This search varies the share of Te replaced by Se for Ti2Te2C (I4/mmm). The target lattice parameter c is 12.27 Å, within 0.10 Å. Each run is a calculation with rev-vdW-DF2 in Quantum ESPRESSO 7.5. The available settings are 0, 25, 50, 75 and 100 %. No other setting can be run.

At 25 %, the first run gives 12.78 Å. The value so far is too high. A second run follows at 50 %, to see which way to go. Result: 12.50 Å. From the last two runs, a straight line puts the target at about 71 %. At 75 %, the closest setting, the run gives 12.02 Å. Between 50 % and 75 % there is no further setting. The target 12.27 Å lies between their results. Neither is within the tolerance. We report 50 % as the closest, with 12.50 Å. A straight line through the two results gives about 62 %.